Using PBEsol in SIESTA, we go through 8 films with (110) faces that contain nickel one at a time, looking for a maximum atomic spin moment of 0.889 μB within 0.090 μB. The structures used here had already been relaxed with PBE.

Here is the density of states near the Fermi level for each candidate, taken from earlier calculations.

| candidate | crystal structure | film | DOS within 0.2 eV of the Fermi level (states/eV per atom) |
|---|---|---|---|
| CoNiSi(110) | half-Heusler | 5.7 Å | 1.472 |
| MnInNi2(110) | Heusler | 4.3 Å | 0.672 |
| Fe2CoNi(110) | Pmmm | 4.1 Å | 1.046 |
| Ni3Pt2Si(110) | – | 12 Å, Si at the surface | 1.189 |
| Ni3CuPt2(110) | – | 12 Å, Cu at the surface | 1.526 |
| Fe3Co2Ni(110) | P4/mmm | 8.1 Å | 0.710 |
| Ni(110) | fcc | 3.7 Å | 1.999 |
| CoNiCu(110) | I4mm | 5.3 Å | 1.291 |

We can use a trend from earlier results. For films with (110) faces that contain nickel, the maximum atomic spin moment is mostly smaller where the density of states near the Fermi level is higher. Starting with Fe2CoNi(110), we get 2.921 μB. Since the result is above the target, we pick Ni(110), with a higher density of states near the Fermi level of 1.999 states/eV per atom. Result: 0.834 μB. That is within the tolerance, so the search is over.